# Lattice parameter c of CuSiSb2 (P4/mmm) as a function of pressure

For CuSiSb2 (P4/mmm), we look for the pressure at which the lattice parameter c equals 7.2073 Å within a tolerance of 0.0100 Å. The answer is found by running rSCAN calculations in VASP at several settings. Calculations in this data set can be run only at 0, 2, 4 and 6 GPa, and no intermediate settings are available.

Starting at 0 GPa, the value obtained is 7.4076 Å. The value so far was too high, and since pressure usually shortens the lattice parameters, the search moved to 4 GPa, which gave 7.2675 Å. From a straight line through the previous two points, the target should lie at about 5.7 GPa. The run at 6 GPa, the closest setting available, returns 7.2141 Å. That result lies close enough to the target of 7.2073 Å, and no further runs were needed.